This section looks for the thickness of a film with (111) faces that gives K2Se (antifluorite) a minimum direct gap of 2.99 eV, within 0.01 eV. All runs use HSE06@PBE in GPAW 26.7.0. Atomic positions and cells were relaxed beforehand with LDA. Calculations are available only at 4.3, 8.6, 12.9 and 17.2 Å.

The search starts at 12.9 Å. The result is 3.04 eV. The target is lower than this. To learn which way to go, a second run is made at 4.3 Å. It yields 2.89 eV. Between 4.3 Å and 12.9 Å the value passes the target. The next run is placed at 8.6 Å. It gives 3.00 eV. The result matches the target of 2.99 eV within the tolerance. No further run is needed.